The lattice parameter c of HfTi4N5 (Immm) as a function of pressure

We want to find the pressure at which the lattice parameter c of HfTi4N5 (Immm) comes to 14.9992 Å, to within 0.0100 Å, and use SevenNet-l3i5 calculations in SevenNet 0.13.0 for this purpose. It is worth keeping in mind that the runs are limited to a fixed set of settings, namely 0, 4, 8, 12 and 16 GPa.

The first run, at 0 GPa, gives 15.2601 Å. As pressure usually shortens the lattice parameters, and the present value is too high, the search moves towards 4 GPa. With this setting we obtain 15.1902 Å.

A linear estimate based on the last two runs places the target at roughly 14.9 GPa. At 16 GPa, the closest setting we can use, the result is 15.0046 Å. This is within the tolerance of the target, so the search ends here.